The question is at which pressure the mean nearest-neighbour distance of ZnAg2SnS4 (I-42m) reaches 2.3763 Å, within 0.0030 Å. Calculations with r2SCAN in VASP 6.6.1 answer it. Only the settings 0, 1.5, 3, 4.5 and 6 GPa are available for runs.

The first setting is 0 GPa. It yields 2.4102 Å.
The last result was too high. It follows from physics that pressure usually brings the atoms closer together. The search accordingly proceeds to 1.5 GPa. The run gives 2.3918 Å.
A straight line through the last two runs reaches the target at about 2.8 GPa. The nearest available setting is 3 GPa. It gives 2.3751 Å.
The condition is fulfilled. No further runs are needed.